### Which biaxial strain in the (100) plane brings LiH2ClO (Cmcm) to the desired minimum direct gap

Using PBE in the unnamed plane-wave code, I searched for the biaxial strain in the (100) plane at which the minimum direct gap of LiH2ClO (Cmcm) equals 5.417 eV, within a tolerance of 0.005 eV. Please keep in mind that the runs are restricted to -0.75, 0, +0.75 and +1.5 %.

A first run at 0 % gave a value of 5.385 eV. This value is too low. As one run does not show which way to go, I tried +0.75 % next, which gave 5.351 eV. Drawing a straight line through the last two results, one arrives at about -0.71 %. The closest setting available is -0.75 %, and it gave 5.415 eV. With this result the target is met within the tolerance, after three runs.

The runs described above are listed below in the order in which they were made.

\begin{tabular}{lr}
\hline
strain (\%) & minimum direct gap (eV) \\
\hline
0 & 5.385 \\
0.75 & 5.351 \\
-0.75 & 5.415 \\
\hline
\end{tabular}